Screening crystals that contain magnesium for a target minimum direct gap

The aim is to find which of 11 crystals that contain magnesium has a minimum direct gap of 5.47 eV, within 0.20 eV. The minimum direct gap is calculated for one candidate at a time with r2SCAN in VASP 6.6.1. The crystal structures were relaxed with PBEsol before these calculations.

The candidates and their known mean atomic mass are as follows.

```
candidate          mean atomic mass (u)
MgSc2SnO6 (P-6m2)                    33
Mg3Hg2Se3S2 (R3m)                    78
MgCu2SnS4 (I-4)                      50
Mg4ZnCdO6 (P-3m1)                    31
MgZnSn2O6 (Cm)                       42
MgGaSe2I (P2/m)                      76
MgCdTe2 (I-42d)                      98
MgCd3S4 (Cmmm)                       61
Mg2SiO4 (Pnma)                       20
Mg2GeS2O2 (Cm)                       31
MgAlGaO4 (Imma)                      26
```

The candidates are crystals that contain magnesium. For such crystals that contain magnesium, earlier results link a higher mean atomic mass with a smaller minimum direct gap in most cases. The choice relies on this link.

The first calculation, for Mg2GeS2O2, yields a minimum direct gap of 1.61 eV. Since the value is below the target, a crystal with a lower mean atomic mass is chosen next. This is Mg2SiO4 (20 u), which gives 5.57 eV. With this result the target of 5.47 eV is met, and the search stops after two runs.